The formation energy of crystals that contain vanadium and a search for a set value

The task is to find which of 8 crystals that contain vanadium has a formation energy of -0.71 eV/atom, to within 0.04 eV/atom. We work through the candidates one by one. The calculations use PBE in VASP 6.6.1.

Below is the volume per atom of each candidate. These numbers are from earlier calculations.

```
candidate          volume per atom (Å³)
TiTa2VC4 (P4/mmm)                  10.5
VCuAu2 (Fmmm)                      15.9
TiVC2 (P4/mmm)                      9.5
VFe6Si4 (R-3m)                     11.7
VCoNiSi6 (I4mm)                    13.7
TaVS5 (Amm2)                       24.0
Zr2V3N5 (R-3m)                     10.1
Sr2VMnO6 (P4/mmm)                  11.5
```

The choice was guided by earlier results for crystals that contain vanadium. In that group, those with a larger volume per atom mostly have a higher formation energy.

1. Our first candidate is VFe6Si4, with a calculated formation energy of -0.36 eV/atom.
2. The result is above the target. The next candidate should have a smaller volume per atom. We choose TiVC2, at 9.5 Å³. It gives -0.68 eV/atom.

This is within the tolerance of the target. So this is the crystal we were looking for.